### Crystals that contain sulfur: selection by density

A search was made among 11 crystals that contain sulfur for a density of 2.03 g/cm³, within 0.20 g/cm³, with each candidate calculated in turn using PBEsol+D3 in SIESTA 5.4.2.

The following table gives the mean atomic mass of each candidate, which was known before the search began.

```
candidate       structure  mean atomic mass (u)
LiInS2               R-3m                    46
MgS                P6_3mc                    28
Lu2SO2               Ima2                    83
CdCu2SnS4           I-42m                    61
Al2AgAuS4             I-4                    61
Sb4Te5S                Pm                   116
Mg5Se2S3              R3m                    38
ZnS           zinc blende                    49
Lu2S3                R-3c                    89
CaMgS2             P4/mmm                    32
Na4Ag4Te2SeS         I4mm                    74
```

Earlier work on crystals that contain sulfur had shown a general tendency for a higher mean atomic mass to accompany a higher density, and the search followed this tendency.

The first calculation, for Lu2SO2, yielded 8.63 g/cm³.

As the value exceeded the target, the next candidate was MgS, whose mean atomic mass was lower at 28 u. The result was 2.08 g/cm³.

This crystal satisfied the requirement of 2.03 g/cm³, and the search closed after two runs.